### Searching crystals of four elements for a chosen minimum direct gap

The task: find, among 13 crystals of four elements, a crystal whose minimum direct gap comes within 0.100 eV of 1.804 eV. VASP 6.6.1 computes one candidate after the other with PBEsol.

The following table collects the mean nearest-neighbour distance of each candidate, as known from earlier calculations.

| candidate | mean nearest-neighbour distance (Å) |
|---|---|
| SiGeSn2O6 (R3) | 1.8737 |
| Al2InAsP2 (Cm) | 2.4066 |
| RbHf2GaO6 (P4/mmm) | 2.0635 |
| Ba3SrTa2O9 (P-3m1) | 2.1800 |
| Al3In2As4P (Imm2) | 2.4758 |
| LaTaPb2O6 (C2/m) | 2.1279 |
| AlGa2BAs4 (Pm) | 2.2692 |
| TiPbSO2 (Pmm2) | 2.1140 |
| ZnCd3Se3S (Cm) | 2.5079 |
| CsNaSeO4 (P-3m1) | 1.9751 |
| Y4AlInN6 (P3m1) | 2.1422 |
| Y2ScGaN4 (C2/m) | 2.2212 |
| Zr2SiGeO8 (Pmmm) | 1.9235 |

For crystals of four elements, earlier results link the two properties in opposite directions: where the mean nearest-neighbour distance is larger, the minimum direct gap is mostly smaller. That pattern steers the search.

For Y4AlInN6, the first candidate, the calculation returns 1.444 eV.

That is too low, so we pick a crystal with a smaller mean nearest-neighbour distance: RbHf2GaO6, with 2.0635 Å. It gives 1.800 eV.

This crystal fits the target, and the search finishes after two runs.